We seek the pressure at which Ti3VSi2Ge2 (Pmmm) has a lattice parameter b of 4.204 Å, to within 0.010 Å. The lattice parameter b is calculated with PET-OMAD-S using UPET. Consider only 0, 4, 8 and 12 GPa, since runs at any other setting are not possible here.

A first calculation at 0 GPa gives 4.383 Å.

The value so far is too high. Since pressure usually shortens the lattice parameters, the next setting is 8 GPa. It gives 4.204 Å.

The tolerance is satisfied, and the search is complete.